Target elastic constant C11 32.06 GPa, tolerance 6.00 GPa, among 11 crystals that contain zinc. Calculations one candidate at a time, MACE-MPA-0 in MACE.

Candidates and their mean nearest-neighbour distance from prior calculations:

| candidate | mean nearest-neighbour distance (Å) |
|---|---|
| Mg2ZnHgTe4 (I-42m) | 2.7540 |
| ZnNi3 (Cu3Au type) | 2.5311 |
| ZnPb3S4 (R-3m) | 2.8596 |
| MgZn5Se6 (P3m1) | 2.4981 |
| HfZnCu2Se4 (I-42m) | 2.4687 |
| Li4ZnP2 (R-3m) | 2.4242 |
| Zn2GaNi3 (P4/mmm) | 2.5078 |
| KZn4SbO3 (P-6m2) | 2.1518 |
| ZnNiPCl (I-4m2) | 2.3640 |
| Ti2MnZnO6 (R3) | 1.9305 |
| ZnGa4CdO8 (F-43m) | 2.0269 |

The choice of candidate relies on earlier results for crystals that contain zinc, in which a larger mean nearest-neighbour distance mostly came with a lower elastic constant C11.

1. Starting with HfZnCu2Se4, the elastic constant C11 comes out as 73.36 GPa.
2. A larger mean nearest-neighbour distance should lower the result. Candidate ZnNi3 (2.5311 Å) gives 205.91 GPa.
3. The result for ZnNi3 moved away from the target, against the rule of thumb. The mean nearest-neighbour distance is not all that counts. Since the value is above the target, ZnPb3S4 follows, with its larger mean nearest-neighbour distance of 2.8596 Å. It gives 32.40 GPa.

This crystal meets the target within tolerance, found after three runs. End of search.